For Ta2W3CN4 (P-6m2), the question was which biaxial strain in the (11-20) plane would bring the mean nearest-neighbour distance to 2.1859 Å, within 0.0020 Å. Runs with PBEsol in VASP were made to settle it. Calculations were limited to the settings -2, -1, 0, +1 and +2 %.

The search started with a run at 0 %, which gave 2.1805 Å. Given a value that was too low, and given that stretching a crystal usually moves its atoms apart, the search moved to +2 %. The calculation returned 2.1909 Å. Treating the last two results as lying on a straight line gave an estimate of about +1.0 %, so the next run was made at +1 %, yielding 2.1859 Å. This fell within the tolerance, so the search was complete after three runs.